**Finding the thickness of a film with (110) faces at which AlAs (zinc blende) reaches a given ionisation energy**

The task is to determine at which thickness of a film with (110) faces the ionisation energy of AlAs (zinc blende) comes to 5.317 eV within 0.001 eV. Each run is a PBE calculation in the unnamed plane-wave code. In this exercise the calculations can be carried out only at the settings 4.1, 10.1, 16.2 and 22.3 Å, so the answer must be chosen from among these values.

A first calculation at 16.2 Å yields 5.320 eV. We are above the target and do not yet know the direction to move in, so we calculate at 4.1 Å as well and get 5.635 eV. The last step went the wrong way, so we try 22.3 Å, on the other side. This gives 5.317 eV. That settles it: 22.3 Å gives 5.317 eV, which meets the target of 5.317 eV after three runs.